## Search over pressure for a target lattice parameter b in SnPbO2 (Cmc2_1)

This record follows a search for the pressure that brings the lattice parameter b of SnPbO2 (Cmc2_1) to 5.2389 Å, within 0.0090 Å. All runs used rVV10 in the unnamed code. Keep in mind that runs exist for 0, 1.5, 3 and 4.5 GPa only.

Starting at 1.5 GPa, we obtain 5.1710 Å.

Given that the value is too low and that pressure usually shortens the lattice parameters, the appropriate next setting is 0 GPa. It yields 5.2370 Å.

Since this is within the tolerance, the search is complete.